**Required biaxial strain in the (100) plane for a given volume per atom of PdSn4 (Ccce)**

The question is at which biaxial strain in the (100) plane the volume per atom of PdSn4 (Ccce) reaches 24.707 Å³, within 0.030 Å³. I answer it with PET-OMat-S calculations in UPET 0.3.1. I can run the calculation at -2.25, -1.5, -0.75 and 0 % and at no other setting.

The first run, at 0 %, gives 24.913 Å³. Status: the value is too high. From physics, stretching a crystal usually gives it more volume. I therefore ran -0.75 % next, which returned 24.698 Å³. The result is within tolerance of the target, so no further runs are needed. Total: two runs. For exactly 24.707 Å³, interpolation between the runs gives roughly -0.719 %.